## Finding the share of Ca replaced by Pb for a target refractive index at 589 nm with excitons in CaF2 (fluorite)

This search concerns CaF2 (fluorite) and its refractive index at 589 nm with excitons. The target is 1.970, with a tolerance of 0.020. The setting to vary is the share of Ca replaced by Pb, and the runs use HSE06+BSE in VASP. Before these calculations, the structures were relaxed with another method. That method was HSE06. Calculations are available only at 0, 25, 50, 75 and 100 %.

The search starts at 50 %. The result is 1.815. This is too low. With one run, the right direction is unknown. The second run uses 25 %. Its result is 1.681.

A linear estimate from the last two runs puts the target near 79 %. The closest setting that can be used is 75 %. The run there gives 1.941. The value moved toward the target without reaching it. The search continues in the same direction at 100 %. It yields 2.019. Between 75 % and 100 % the result passes the target of 1.970. Neither of these neighbouring settings lands within the tolerance. There is no further setting between them. The closest is 75 %, giving 1.941. Linear interpolation places the target at about 84 %.